### The strain along [1-100] under uniaxial stress at which ZnAlSbTe (R3m) attains a chosen mean nearest-neighbour distance

Using UPET with PET-OMat-S, we looked for the strain along [1-100] under uniaxial stress at which ZnAlSbTe (R3m) attains a mean nearest-neighbour distance of 2.6672 Å, accepting results within 0.0003 Å. Runs are available at -2, -1, 0, +1 and +2 % and at no other settings.

A first run at 0 % returns 2.6661 Å.

The value so far is too low. Since stretching a crystal usually moves its atoms apart, the next run moved to +1 %, which gave 2.6672 Å.

This is close enough to 2.6672 Å to satisfy the tolerance, and the search stops at this point.